The task is to find the strain along [111] under uniaxial stress that gives AcH2 (fluorite) a density of 7.44 g/cm³ within 0.01 g/cm³. Each run is an r2SCAN calculation in the unnamed code. Runs are restricted to the following settings: -2.25, -1.5, -0.75 and 0 %.

I started at 0 %, which gives 7.34 g/cm³. So far the value is too low. The next setting follows from the fact that stretching a crystal usually lowers its density, which points to -1.5 %. Its result is 7.41 g/cm³. Linearly, the last two runs point to about -2.14 %. The nearest setting is -2.25 %, and the calculation there gives 7.45 g/cm³. That is within the tolerance, so the search stops here.